**Finding a crystal with a set density among crystals of three elements**

The question is which of 12 crystals of three elements reaches a density of 6.635 g/cm³, within 0.200 g/cm³. We answer it by calculating one candidate after the other with HSE06 in VASP.

The table below lists the mean atomic mass of each candidate, which is already known.

```
candidate	structure	mean atomic mass (u)
AlCuSe2	P6_3/mmc	62.12
BaGeF6	R-3m	40.49
CsNbO3	P4mm	54.76
MgZnS2	R-3m	38.45
CsSnI3	Cmcm	126.46
Be4S3O	P-43m	18.53
ZnCd5O6	R32	60.29
HfIrAs	half-Heusler	148.54
Si3GeC2	Cmc2_1	30.15
ScGaO3	R3c	32.54
Sn3PbTe4	Pm-3m	134.22
LaTaO4	Cmc2_1	63.98
```

To choose the next candidate, we use a trend seen in earlier results for crystals of three elements: where the mean atomic mass is higher, the density is mostly higher as well. The first candidate is CsSnI3, and its density comes out as 4.532 g/cm³. This is too low, so we turn to a crystal with a higher mean atomic mass: HfIrAs, whose mean atomic mass is 148.54 u. It gives 13.299 g/cm³. A straight line through the last two results puts the target at a mean atomic mass of about 131.76 u. Among the crystals left, Sn3PbTe4 comes nearest, with 134.22 u, and it gives 6.814 g/cm³. This crystal meets the requirement, which completes the search.